### Adjusting strain along [11-20] under uniaxial stress to bring InP (wurtzite) to a target band gap

I search for the strain along [11-20] under uniaxial stress that gives InP (wurtzite) a band gap of 1.810 eV (tolerance 0.005 eV), calculating with TASK in VASP. I did not relax the structures with the method used for these numbers. They were relaxed with HSE06 first. I can only run the calculations at -2.4, -1.6, -0.8 and 0 %.

First run at -2.4 %: 1.743 eV. The first run already sat at an end of the available settings and gave a value that is too low. Only one direction is left to try. I took -1.6 %, which gives 1.782 eV. Drawing a straight line through the last two results, I expect the target near -1.03 %. I run the closest setting, -0.8 %, and get 1.811 eV. That is within the tolerance, so I stop here after three runs.